For In8Te2Se5S (single layer), the strain along the line at right angles to a shortest lattice vector under uniaxial stress is sought that gives an ionisation energy of 5.778 eV, with a tolerance of 0.007 eV. All runs use PBE+D3(BJ) in CP2K 2026.2. The crystal structures had been relaxed beforehand with PBEsol. The available settings are limited to -3, -1.5, 0, +1.5 and +3 %, and each run uses one of these.

The first run is made at −3 % and gives 5.845 eV. The first run used an end setting of the range and its result was too high, so only settings on one side remain. The next is 0 %, which gives 5.777 eV. That lies within the tolerance, and no further runs are needed. By interpolation between the runs, the setting for exactly 5.778 eV is about −0.04 %.